Finding the pressure that gives Sn (I4_1/amd) the maximum zone-centre phonon frequency without LO shift we want

Suppose we want the maximum zone-centre phonon frequency without LO shift of Sn (I4_1/amd) to be 138.43 cm⁻¹, give or take 0.70 cm⁻¹. What pressure is needed? Calculations with PBEsol, using the unnamed plane-wave code, will tell us. Runs are possible at 0, 1, 2 and 3 GPa, and at no other settings in between or beyond these.

The first run, at 0 GPa, gives 133.04 cm⁻¹.

Because the first run was already at an extreme setting and came out too low, only settings in the other direction remain. We therefore move to 1 GPa, which gives 138.06 cm⁻¹.

That is close enough to the target of 138.43 cm⁻¹, and we can stop.